What we set out to find was the biaxial strain in the (0001) plane that brought the volume per atom of Zn3CdSe2S2 (P3m1) to 22.547 Å³ within 0.060 Å³, using PBE calculations in VASP. Only the settings -3.6, -2.4, -1.2 and 0 % are admissible for the calculations.

We opened with a run at -3.6 %. It returned 22.132 Å³.
Since stretching a crystal usually gives it more volume, and our value was too low, we went to -1.2 % next. It came out at 22.895 Å³.
A straight line through the last two runs reached the target at about -2.3 %. The nearest setting available was -2.4 %, and it gave 22.512 Å³.
That landed within the tolerance, which ended the search.